## Finding the biaxial strain in the (11-20) plane that gives AlPO4 (P3_121) its desired band gap

The aim here is to find the biaxial strain in the (11-20) plane at which AlPO4 (P3_121) attains a band gap of 8.611 eV, to within 0.005 eV. The answer comes from calculations with PBE0@PBE, run in GPAW 26.7.0. The atomic positions and cell shapes come from a prior relaxation at the r2SCAN level. Within this study, a crystal can be computed at -2.4, -1.6, -0.8 and 0 % only.

Starting at 0 % gives a value of 8.515 eV. The search began at the very edge of the available settings, and that first result fell short. The next step was therefore −1.6 %, and it produced 8.587 eV. The two latest results, joined by a straight line, suggest about −2.13 %. At −2.4 %, the closest available value, the calculation gives 8.613 eV. With this result inside the tolerance, the search is complete after three runs.